Which pressure gives AlGaAg2O4 (C2/m) the mean nearest-neighbour distance we want

Goal: find the pressure at which the mean nearest-neighbour distance of AlGaAg2O4 (C2/m) is 2.017 Å, give or take 0.002 Å. The calculations are done with PBEsol in VASP. Only a fixed set of settings is available for runs, namely 0, 5, 10, 15 and 20 GPa.

Our first run is at 0 GPa, with a result of 2.065 Å. Running 5 GPa next gives 2.049 Å. The choice of side comes from the fact that pressure usually brings the atoms closer together, and the value before it was too high. From a straight line through the last two points, the target should be at roughly 15.0 GPa. At 15 GPa, the nearest setting, we get 2.027 Å. A linear estimate based on the last two runs lands at about 19.5 GPa. The run at the nearest setting, 20 GPa, gives 2.018 Å. The target of 2.017 Å is met within the tolerance, and the search ends here.